## Pressure as a means to set the density of Li2TaNbO6 (R3)

We determine, with PET-MAD-S 1.6 in UPET, the pressure at which Li2TaNbO6 (R3) attains a density of 6.10 g/cm³ to within 0.03 g/cm³. The accessible settings are restricted to 0, 3, 6, 9 and 12 GPa.

Starting at 12 GPa gives 6.39 g/cm³. With the value too high, the next step follows from physics: pressure raises the density. Hence 9 GPa, giving 6.26 g/cm³. The linear estimate is about 5.3 GPa. Its nearest available setting, 6 GPa, returns 6.11 g/cm³. With this result within tolerance, the search for 6.10 g/cm³ ends.

The table below lists every run in chronological order.

| pressure (GPa) | density (g/cm³) |
|---|---|
| 12 | 6.39 |
| 9 | 6.26 |
| 6 | 6.11 |